The following question is considered: at which biaxial strain in the (110) plane is a volume per atom of 10.2 Å³ obtained for Zr2SiGeO8 (I-4), within 0.1 Å³? It is answered by calculations with PBE in Quantum ESPRESSO. The settings open to calculation are restricted to -1.5, 0, +1.5 and +3 %.

A value of 10.4 Å³ results from the first run, at 0 %.

Because the current result is too high and stretching a crystal usually gives it more volume, the search proceeds to -1.5 %. The value found there is 10.2 Å³. With 10.2 Å³ at -1.5 %, the target is met, and no further runs are needed.